A target shear modulus among crystals of space group Pm-3m that contain tellurium

Which of 11 crystals of space group Pm-3m that contain tellurium has a shear modulus of 27.61 GPa, within 0.90 GPa? We answer this one candidate at a time. Each calculation uses PBEsol in GPAW.

The table gives the formation energy for each candidate. These values come from earlier calculations.

| candidate | formation energy (eV/atom) |
|---|---|
| Ge4TeS3 | −0.157 |
| Ge4Te3S | −0.078 |
| Ca3SnTe4 | −1.286 |
| Zn3SnTe4 | −0.163 |
| GeSn3Te4 | −0.212 |
| Ca4Te3Se | −1.712 |
| ZnSn3Te4 | −0.215 |
| Ca4TeSe3 | −1.905 |
| Ge3SnTe4 | −0.118 |
| Zn3PbTe4 | −0.115 |
| Ba4TeSe3 | −1.947 |

Earlier results for crystals of space group Pm-3m that contain tellurium show a pattern. Those with a higher formation energy mostly have a higher shear modulus. This guides the choice.

The first calculation is for Ca3SnTe4. It yields 24.03 GPa. Too low. The next candidate needs a higher formation energy. We take GeSn3Te4, at −0.212 eV/atom. The result is 34.76 GPa. This is too high. So a crystal with a lower formation energy comes next. That is ZnSn3Te4, with a formation energy of −0.215 eV/atom. It gives 27.52 GPa. The result meets 27.61 GPa. So this crystal is the answer.